Which biaxial strain in the (001) plane brings Fe2Co (Fmmm) to the set Fermi velocity

Goal: find the biaxial strain in the (001) plane at which the Fermi velocity of Fe2Co (Fmmm) reaches 4.131 ×10⁵ m/s, within 0.008 ×10⁵ m/s. Calculations with PBE in SIESTA 5.4.2 answer this. Possible settings: -3, -2, -1 and 0 % only.

Run one is at -3 % and gives 4.110 ×10⁵ m/s. Since the first run was at the end of the range and already came out too low, the search can move in one direction only. -2 % gives 4.151 ×10⁵ m/s. Search ends without a match. 4.131 ×10⁵ m/s lies between the results of the neighbours -3 % and -2 %, yet both miss the tolerance. -2 % comes closest at 4.151 ×10⁵ m/s, and linear interpolation puts the target near -2.5 %.